At what share of Si replaced by Sn does the mean nearest-neighbour distance of Si3Ge3N8 (C2) come to 1.785 Å, within 0.006 Å? To find out, calculations were run with PET-MAD-S 1.6 in UPET. Calculations are available only at the settings 0, 33.3, 66.7 and 100 %.

A first calculation at 66.7 % gives a value of 1.835 Å.

The value is above the target, and one result alone does not indicate the direction to go. A second run at 100 % gives 1.886 Å.

A linear estimate from the last two results places the target near 34 %. The closest setting that can be used is 33.3 %, and it yields 1.788 Å.

This is close enough to the target of 1.785 Å, and the search stops.